Searching crystals of three elements for a target volume per atom

Among 10 crystals of three elements, one with a volume per atom of 12.81 Å³ is sought. The tolerance is 0.70 Å³. Candidates are calculated one after the other with r2SCAN+rVV10 in VASP 6.6.1. The table below gives the known mean atomic mass of each candidate.

| candidate | structure | mean atomic mass (u) |
|---|---|---|
| GeSb4Se4 | P-3m1 | 97 |
| TiSiC2 | P3m1 | 25 |
| ScBN2 | C2/m | 21 |
| AlIn2As3 | P3m1 | 80 |
| GaAlP2 | P3m1 | 40 |
| Na4SeS5 | Cm | 33 |
| AlB5P6 | Amm2 | 22 |
| Lu2Al3Fe | R-3m | 81 |
| TiNbC2 | P4/mmm | 41 |
| GaGeTe3 | P-31m | 105 |

The candidates are crystals of three elements. For such crystals of three elements, earlier results link a higher mean atomic mass with a larger volume per atom in most cases. The choice relies on this link. First candidate: GaGeTe3. The calculation gives 29.97 Å³. This lies above the target. The search moves to a lower mean atomic mass. The candidate is Na4SeS5 (33 u), and it gives 21.04 Å³. Too high. The next pick is ScBN2, whose mean atomic mass is lower, at 21 u. The result is 9.21 Å³. A straight line through the last two results puts the target at a mean atomic mass of about 25 u. Of the remaining candidates, TiSiC2 comes nearest, at 25 u. It gives 11.62 Å³. After four runs, the search stops. The wanted crystal should have a mean atomic mass from 25 u to 33 u. That follows from the results and the rule used so far. No candidate left to try lies in this interval. The closest result is that of TiSiC2, with 11.62 Å³.